**A wanted effective electron mass and where to find it among crystals that contain hafnium**

Our task is to find, among 9 crystals that contain hafnium, a crystal with an effective electron mass of 0.435 mₑ, within 0.040 mₑ. Each candidate is calculated in turn with PBE, using VASP. Before starting, we list the band gap of each candidate, which is known from earlier calculations.

```
candidate	structure	band gap (eV)
BaSrHfTiO6	Pmm2	2.5
HfMn2SnO6	R3	1.1
Zr2HfTiO8	P-4m2	2.3
SrHfAl2O6	P-3m1	2.8
Zr3Hf2O10	I4/mmm	3.4
HfAg4SnPb2Se8	C2	0.7
Hf2Ge3SnN8	Pm	1.1
Zr2HfTiO8	Pmm2	2.3
HfIn2GeO7	Cm	2.4
```

Earlier results for crystals that contain hafnium show that those with a larger band gap mostly have a larger effective electron mass, and this guides our choice among the candidates.

The search opens with Zr3Hf2O10, whose calculated effective electron mass is 0.901 mₑ.

As the last result is too high, we pick HfIn2GeO7, whose band gap of 2.4 eV is smaller, and find 0.370 mₑ.

By a linear estimate from the last two results, the target should lie at a band gap of about 2.5 eV. The candidate left that comes nearest is BaSrHfTiO6, with 2.5 eV, and its result is 0.700 mₑ.

So the search comes to an end without finding the crystal. If the guiding rule holds, its band gap ought to lie between 2.4 eV and 2.5 eV, and the results gathered so far agree with that, but no candidate we have not yet tried has a band gap in this range. The closest value we obtained was 0.370 mₑ, for HfIn2GeO7.